**The uniaxial strain along z at which ZrS2 (CdI2 type) reaches a given minimum direct gap**

Using PBE+D3(BJ) in the unnamed code, we look for the uniaxial strain along z that gives ZrS2 (CdI2 type) a minimum direct gap of 1.22 eV, within 0.02 eV. Calculations are available only at the following settings: -3, -2.5, -2, -1.5, -1, -0.5, 0, +0.5, +1, +2 and +2.5 %.

Starting at 0 %, we find 1.41 eV. The value is too high. Since one run alone does not show which way to go, we make a second at −1 %, which gives 1.35 eV. A linear estimate from the last two runs places the target near −3.17 %. We take the nearest available setting, −3 %, and obtain 1.22 eV. The result meets the target of 1.22 eV within the tolerance, which ends the search after three runs.